Which of the crystals that contain tantalum reaches a wanted minimum direct gap

Which of 13 crystals that contain tantalum has a minimum direct gap of 3.47 eV, within 0.07 eV? I calculate the minimum direct gap with RPBE in SIESTA 5.4.2, one candidate at a time. The geometries used here had been relaxed with PBE in advance.

For all candidates, the mean atomic mass is known in advance:

| candidate | structure | mean atomic mass (u) |
|---|---|---|
| LuTaSi2O8 | I-4 | 45.01 |
| La2ScTaO7 | Cmmm | 55.97 |
| Li2TaNbO6 | R-3 | 38.37 |
| LaTa2AlS8 | Cm | 65.36 |
| La2YTaO7 | Cmmm | 59.97 |
| Ca2TaBiO6 | I4/m | 56.61 |
| Li16Ta2N8O | R-3 | 22.26 |
| Ta2O5 | Cmmm | 63.13 |
| Ca2ScTaO6 | I4/m | 40.21 |
| NaLiTaNbO6 | R3 | 39.98 |
| YTaO4 | P2_1 | 55.64 |
| La2LuTaO7 | Cmmm | 67.79 |
| Ca2TaSbO6 | I4/m | 47.89 |

In earlier results for crystals that contain tantalum, the minimum direct gap mostly falls as the mean atomic mass rises, so a higher mean atomic mass points to a smaller minimum direct gap. I picked candidates on that basis. La2ScTaO7 comes first, and its minimum direct gap is 2.83 eV. That is too low, so I take a crystal with a lower mean atomic mass next: LuTaSi2O8, with 45.01 u. It gives 3.44 eV. It matches the target of 3.47 eV, so the search ends with this crystal.